### Searching among crystals of three elements for a given band gap

The question is which of 11 crystals of three elements has a band gap of 1.393 eV to within 0.060 eV. The band gap is obtained candidate by candidate from LDA calculations in Elk 10.4.9. All structures had been relaxed with PBEsol before the properties were calculated with a different method. The mean atomic mass is already known for every candidate and is listed below:

```
candidate	structure	mean atomic mass (u)
LiMgP	half-Heusler	20.74
Hf2CS	P6_3/mmc	100.26
NbCrSi	P-62m	57.66
Li3NbTe4	P-43m	78.02
Ca3PbO	Pm-3m	68.69
Ti3AuC	Pm-3m	70.52
Hf2AgSb3	P-4m2	138.36
Sc2GaN3	P-3m1	33.61
LiSbS2	R-3m	48.21
ZrHfO4	P-4m2	55.62
ScAlN2	C2/m	24.99
```

To decide which candidate to try, we rely on earlier results for crystals of three elements, in which those with a higher mean atomic mass mostly have a smaller band gap.

Beginning with ZrHfO4, we find a band gap of 4.152 eV. The value is too high. A higher mean atomic mass should help, so we take Hf2CS, whose mean atomic mass is 100.26 u, and obtain 0.000 eV. A straight line through the last two results puts the target at a mean atomic mass of about 85.28 u. Of the candidates left, Li3NbTe4 comes nearest with 78.02 u, and it gives 1.414 eV. We have therefore found the crystal in question and can stop here.